The task is to find, among 12 films with (110) faces, one with an electron affinity of 4.413 eV ± 0.090 eV. The candidates are calculated one after another with PBE+D3 in CP2K 2026.2. All calculations used structures previously relaxed with PBE. The table below gives the band gap of every candidate, taken from earlier calculations.

```
candidate       crystal structure    film  band gap (eV)
AlAs(110)             zinc blende  10.1 Å           0.82
AgPS3(110)                   C2/m  11.3 Å           1.50
InCuSe2(110)                I-42d   8.3 Å           0.61
NaLaO2(110)              I4_1/amd  10.2 Å           1.83
MgTe(110)             zinc blende  20.7 Å           2.09
Cs2GaAgF6(110)              Fm-3m  12.7 Å           2.71
Si2GeC(110)                Pmc2_1  15.1 Å           0.65
LiCuO(110)                 I4/mmm  12.0 Å           1.52
Sb4Te3Se3(110)               C2/m  14.0 Å           0.61
AlN(110)              zinc blende  12.4 Å           2.77
GeSnO4(110)                I4_1md   7.0 Å           1.55
BaSe(110)               rock salt  14.1 Å           1.69
```

For films with (110) faces, earlier results suggest that a larger band gap usually comes with a smaller electron affinity, so the choice follows that trend.

For Si2GeC(110), chosen first, the result is 4.221 eV. The value is too low. Moving to a smaller band gap, we calculate InCuSe2(110), whose band gap is 0.61 eV, and obtain 4.368 eV. With a result this close to 4.413 eV, this crystal is the one looked for, and the search is complete.